The question was which of 13 elemental crystals had a density of states near the Fermi level of 0.55 states/eV per atom, within 0.01 states/eV per atom. We calculated the density of states near the Fermi level one candidate at a time, with PBE+D3 in CP2K. Here is the volume per atom for each candidate, as known from earlier calculations.

| candidate | structure | volume per atom (Å³) |
|---|---|---|
| Ca | bcc | 44.215 |
| Bi | Pm-3m | 34.720 |
| Ga | Cmce | 19.953 |
| As | R-3m | 20.140 |
| Se | Pbam | 22.477 |
| Zn | R-3m | 14.921 |
| Sn | R-3m | 29.547 |
| Ga | bcc | 18.766 |
| Se | Pm-3m | 22.310 |
| Mg | R-3m | 22.800 |
| Cd | R-3m | 23.382 |
| Mg | bcc | 22.990 |
| Cu | fcc | 11.462 |

The choice was guided by earlier results for elemental crystals, where those with a larger volume per atom mostly also had a higher density of states near the Fermi level.

1. We picked Se (Pm-3m) to start with, and it came out at 0.49 states/eV per atom.
2. Since the result was below the target, we moved to a larger volume per atom and took Cd (23.382 Å³), which gave 0.29 states/eV per atom.
3. For Cd the value went the wrong way, which showed that volume per atom did not tell the whole story. The search continued. To bring the value up, the next pick had a larger volume per atom. It was Sn, whose volume per atom was 29.547 Å³, and the result was 0.54 states/eV per atom.

So this crystal was the one, and the search ended.